Search among crystals of space group P1 for a target band gap

The search covers 12 crystals of space group P1, with a target band gap of 2.31 eV and a tolerance of 0.10 eV. Calculations are made with PBEsol in GPAW, one candidate at a time. Relaxation of the crystal structures had been carried out with PBE in advance.

Known values of the mean atomic mass for all candidates are as follows.

| candidate | mean atomic mass (u) |
|---|---|
| Li3TaTe4O12 | 45 |
| LaYTa2O8 | 60 |
| Al2GaInSb4 | 91 |
| ZrSi4GeN8 | 28 |
| TaNbSb2O10 | 48 |
| Al5GaWO12 | 31 |
| ScAl5WO12 | 29 |
| Ga4Sb2AsP | 79 |
| YInSiGeO7 | 38 |
| Li3SbTe4O12 | 42 |
| Mg2ZnCdTe4 | 92 |
| In5AsP3N | 76 |

Among crystals of space group P1, a higher mean atomic mass has mostly been found together with a smaller band gap in earlier calculations, and the search is guided accordingly.

A band gap of 0.00 eV is obtained for Ga4Sb2AsP, the first candidate.

The result is too low. Al5GaWO12, whose mean atomic mass is lower at 31 u, follows and gives 2.98 eV.

A straight line through the last two points meets the target at a mean atomic mass of about 42 u. The nearest remaining crystal is Li3SbTe4O12 (42 u), which gives 2.38 eV.

This matches 2.31 eV within the tolerance, so the search is concluded with this crystal.